Goal: find the biaxial strain in the (001) plane at which the mean nearest-neighbour distance of ZnCdP2S6 (C2) reaches 2.150 Å, within 0.001 Å. Calculations with PET-OMat-S+D3(BJ) in UPET. The grid of settings is fixed at -2, -1, 0, +1 and +2 %, so every run has to use one of these.

The first calculation, at 0 %, returns 2.154 Å.

As stretching a crystal usually moves its atoms apart, a value that is too high calls for a step toward -2 %. That run gives 2.142 Å.

Straight-line estimate: -0.7 %. Next run at -1 %, the nearest available, returns 2.148 Å.

-1 % and 0 % are adjacent settings whose results enclose 2.150 Å. Neither is within tolerance, so the search stops without a match. -1 % is nearer, at 2.148 Å. By linear interpolation the target would be reached at about -0.7 %.